I ask which of 12 crystals that contain germanium has a mean nearest-neighbour distance of 2.2040 Å, within 0.0400 Å, and calculate the mean nearest-neighbour distance one candidate at a time with CHGNet 0.3.0 in the chgnet package. The mean atomic mass is already known for every candidate and is listed below.

```
candidate	mean atomic mass (u)
MgGeO3 (R-3)	29.0
GeSb2Te4 (I-4m2)	118.1
GeC (rock salt)	42.3
Si2GeN4 (Imma)	26.4
HfSiGeO6 (P2)	41.7
PtGe (zinc blende)	133.9
Si3Ge2 (Cm)	45.9
Ba2GeO4 (I4/mmm)	58.8
Ge6SeS5 (C2/m)	56.3
Sr2MnGeO6 (P-3m1)	39.9
Ga2GeTe4 (I-4m2)	103.2
SiGe5 (I-4m2)	65.2
```

Since earlier results for crystals that contain germanium mostly pair a higher mean atomic mass with a larger mean nearest-neighbour distance, I use the mean atomic mass to pick which candidate to try.

Si2GeN4 is calculated first and gives 1.8458 Å.

With the result below the target, I move to Ba2GeO4, whose mean atomic mass of 58.8 u is higher. The calculation gives 2.1872 Å.

The value agrees with 2.2040 Å within the tolerance, so this crystal is the answer to the search.